Strain along [110] under uniaxial stress needed for a target minimum direct gap in CsPbBr2F (P4/mmm)

Target: a minimum direct gap of 2.925 eV for CsPbBr2F (P4/mmm), within 0.006 eV. Setting varied: strain along [110] under uniaxial stress. Method: PBE0@PBE in GPAW 26.7.0. The crystal structures were relaxed with LDA before these calculations. Values are available at -2.25, -1.5, -0.75 and 0 %. Other settings have no entries.

Run 1 is at 0 %. The result is 3.037 eV. At the end setting of the first run, the value was too high. So the search can only move one way. −1.5 % comes next, with a result of 2.962 eV. The last two runs give a linear estimate of about −2.24 %. The next run is at −2.25 %, the nearest available setting. It gives 2.923 eV. The result is within the tolerance, so no further run is needed.